Target mean nearest-neighbour distance within crystals that contain platinum

Sought among 11 crystals that contain platinum: a mean nearest-neighbour distance of 2.60 Å, within 0.02 Å. Candidates are calculated one at a time with PET-OMat-S in UPET.

Candidates and their known mean atomic mass:

| candidate | mean atomic mass (u) |
|---|---|
| NbInPt (half-Heusler) | 134.27 |
| CoCu5Pt (Cm) | 81.68 |
| LaPtSn (half-Heusler) | 150.90 |
| AlPtPb (Imma) | 143.09 |
| Fe2NiPtB2 (Fmm2) | 64.51 |
| Zr2Ti2Pt3Si5 (C2) | 83.65 |
| AlCo2Pt (I4/mmm) | 84.98 |
| Na2PtO6 (R-3) | 37.45 |
| FeCoPt2 (R-3m) | 126.23 |
| TiAlCoPt (P4mm) | 82.22 |
| Pt2Si3 (P6_3/mmc) | 94.88 |

Among crystals that contain platinum, those with a higher mean atomic mass have mostly had a larger mean nearest-neighbour distance in earlier results, which guides the search.

1. CoCu5Pt first. Its mean nearest-neighbour distance comes out as 2.53 Å.
2. Below the target, so a higher mean atomic mass is tried next. AlCo2Pt, at 84.98 u, gives 2.58 Å.

Match found after two runs: this crystal meets 2.60 Å within tolerance.